### Finding the biaxial strain in the (11-20) plane that gives PtRu (WC type) the wanted Fermi velocity

We look for the biaxial strain in the (11-20) plane at which PtRu (WC type) has a Fermi velocity of 3.46 ×10⁵ m/s, within 0.02 ×10⁵ m/s, and run r2SCAN+SOC calculations in VASP to find it. We take the structures from an earlier relaxation with r2SCAN. We can run the calculations only at -3, -1.5, 0, +1.5 and +3 %.

Starting at 0 %, we obtain 3.58 ×10⁵ m/s. The value is too high. With only one run we cannot tell the direction, so a second run at +3 % follows and gives 3.35 ×10⁵ m/s. Fitting a straight line to the last two runs puts the target near +1.6 %. We take +1.5 %, the closest setting, which yields 3.47 ×10⁵ m/s. With this result inside the tolerance, the search is complete.